# Protocol: setting the minimum direct gap of NaBiBr2F2 (P4mm) through the biaxial strain in the (001) plane

We look for the biaxial strain in the (001) plane that brings the minimum direct gap of NaBiBr2F2 (P4mm) to 1.989 eV within 0.020 eV, calculating with r2SCAN in VASP. Before these calculations, the crystal structures had been relaxed with PBE. The possible settings for a run are limited to -1, 0, +1 and +2 %, so the answer has to be found among these values.

Starting at 0 %, the result is 1.896 eV.

This is too low. One run does not show which way to move, so a second run is made at −1 %. It gives 1.764 eV.

Assuming a straight-line dependence through the last two runs, the target would be met at about +0.7 %. At +1 %, the nearest available setting, the result is 2.000 eV.

The target is reached at +1 %, where the calculation gives 2.000 eV. In all, three runs were made.